### A prescribed density for WSiGe (I4mm) and the biaxial strain in the (100) plane required to reach it

It is asked at which biaxial strain in the (100) plane the density of WSiGe (I4mm) reaches 10.877 g/cm³, within 0.020 g/cm³. The question is answered by calculations with PET-MAD-S 1.6 in UPET 0.3.1. The settings open to calculation are restricted to 0, +0.75, +1.5 and +2.25 %.

A value of 11.104 g/cm³ results from the first run, at 0 %. The value obtained so far is too high. Since stretching a crystal usually lowers its density, the next run is made at +0.75 %, which gives 10.989 g/cm³. From a straight line through the two most recent results, the target is expected at about +1.48 %. At +1.5 %, the closest setting available, 10.870 g/cm³ is obtained. Since this falls within the tolerance, the search is complete, three runs having been made.